### Screening crystals of three elements for a target density of states at the Fermi level

We searched among 10 crystals of three elements for one with a density of states at the Fermi level of 1.48 states/eV per atom, within 0.06 states/eV per atom, calculating the density of states at the Fermi level with PBE+D3(BJ) in CP2K 2026.2 for one candidate at a time. Earlier calculations provide the volume per atom for each candidate, and these values are collected in the following table.

```json
[
  {"candidate": "Ba2CuTe3", "structure": "P-6", "volume per atom (Å³)": 47.5},
  {"candidate": "Ba2CuS3", "structure": "P-6", "volume per atom (Å³)": 34.1},
  {"candidate": "Na2AgN", "structure": "P4/mmm", "volume per atom (Å³)": 23.1},
  {"candidate": "Ba2CuSe3", "structure": "P-6", "volume per atom (Å³)": 38.7},
  {"candidate": "Bi2TeO2", "structure": "I4/mmm", "volume per atom (Å³)": 20.4},
  {"candidate": "In2AgN", "structure": "P4/mmm", "volume per atom (Å³)": 24.8},
  {"candidate": "In2CdSe4", "structure": "I-4m2", "volume per atom (Å³)": 25.4},
  {"candidate": "Au2IBr", "structure": "Amm2", "volume per atom (Å³)": 28.2},
  {"candidate": "Mg4CuO5", "structure": "I4/m", "volume per atom (Å³)": 9.6},
  {"candidate": "CdGeS2", "structure": "I4/mcm", "volume per atom (Å³)": 24.8}
]
```

The choice of candidates was guided by earlier results for crystals of three elements, in which a larger volume per atom mostly goes together with a higher density of states at the Fermi level.

The initial calculation, for Au2IBr, gives 0.07 states/eV per atom.

The value falls short of the target, and we therefore selected Ba2CuTe3, whose volume per atom of 47.5 Å³ is larger. Its calculation gives 1.47 states/eV per atom.

Its value matches the target of 1.48 states/eV per atom within the tolerance, so this is the crystal that was sought.